Sought: one of 16 crystals that contain oxygen with a band gap of 5.9 eV, within 0.2 eV. Candidates are calculated one at a time with PBE+D3 in GPAW 26.7.0. Geometries come from a prior relaxation with PBE. The candidates and their known mean atomic mass are as follows.

| candidate | mean atomic mass (u) |
|---|---|
| MgZnGe2O6 (C2/c) | 33.09 |
| BaSr3I4O2 (Cm) | 93.98 |
| SiO2 (P6_222) | 20.03 |
| Si2GeO6 (C222) | 24.98 |
| ZnO (wurtzite) | 40.69 |
| In2CdSnO6 (P-6m2) | 55.68 |
| InP3O9 (Cc) | 27.06 |
| SiO2 (rutile) | 20.03 |
| SiGe3N4O2 (P1) | 33.40 |
| MgO (rock salt) | 20.15 |
| ZnSn2O5 (Cmcm) | 47.85 |
| Mg4SiSnO8 (P2/m) | 26.57 |
| Mg5ZnO6 (P31m) | 23.57 |
| Ag6AsNO8 (P23) | 54.01 |
| Lu2AlGaO6 (R3) | 54.26 |
| MgSn3O4 (Cm) | 55.55 |

Within crystals that contain oxygen, earlier results show mean atomic mass and band gap mostly moving in opposite directions, a higher mean atomic mass with a smaller band gap. This guides the search.

Starting with MgZnGe2O6 gives a band gap of 2.3 eV.

The result lies below the target, so SiO2 (P6_222) is tried next, as its mean atomic mass is lower (20.03 u). It gives 5.8 eV.

This meets the target within the tolerance, so the search ends here with this crystal.